The band gap across crystals with the rock-salt structure and the search for a chosen value

Among 11 crystals with the rock-salt structure, the search is for a crystal with a band gap of 9.4 eV, within 0.3 eV, and the candidates are taken one by one and calculated with GLLB-SC using GPAW 26.7.0. The calculations start from crystal structures that had already been relaxed with r2SCAN.

For all candidates the mean atomic mass is known in advance, as the following table shows.

| candidate | mean atomic mass (u) |
|---|---|
| BaS | 84.7 |
| LiBr | 43.4 |
| LiCl | 21.2 |
| PbS | 119.6 |
| SrSe | 83.3 |
| RbI | 106.2 |
| NaCl | 29.2 |
| BaSe | 108.2 |
| KI | 83.0 |
| CaTe | 83.8 |
| RbBr | 82.7 |

For crystals with the rock-salt structure, earlier results indicate that a higher mean atomic mass mostly comes with a smaller band gap. This relation is used to direct the search.

The search begins with SrSe, whose band gap comes out as 4.5 eV.

This falls short of the target, and the search therefore turns to a crystal with a lower mean atomic mass, namely NaCl (29.2 u). Its result is 9.5 eV.

This crystal thus meets the target of 9.4 eV, which concludes the search.